The aim here is to find the thickness of a film with (110) faces at which InN (zinc blende) has an electron affinity of 4.447 eV, give or take 0.010 eV, using calculations with revPBE+D3(BJ) in CP2K. The structures used here come from an earlier relaxation with r2SCAN, a different method from the one used for the values. The calculations can only be run at a fixed set of settings, however: 5.3, 7.1, 8.8 and 10.6 Å.

We begin at 8.8 Å, which yields 4.554 eV. The result lies above the target. To learn which way to move, we need a second point, so the next run is at 5.3 Å. It comes out at 4.356 eV. Because the target falls between the results for 5.3 Å and 8.8 Å, the next setting is 7.1 Å, which lies between them. It gives 4.453 eV. This falls within the tolerance of the target, and the search ends after three runs.